The target was a uniaxial stress of 0.718 GPa for Al3AsP2 (P3m1), within 0.100 GPa, reached by varying the strain along [0001] under uniaxial stress. The calculations used PET-OMAD-S+D3(BJ) in UPET. Runs were possible only at -1, -0.5, +0.5 and +1 %.

The first run, at +1 %, gave 1.460 GPa.

It is known that more stretching needs more tensile stress. Because the current value was too high, −0.5 % was chosen next. It gave −0.636 GPa.

A straight line through the two latest runs gave about +0.47 % for the target, so the next run was at +0.5 %, the closest available. It gave 0.768 GPa.

The result fell inside the tolerance, so no further runs were made. The search took three runs.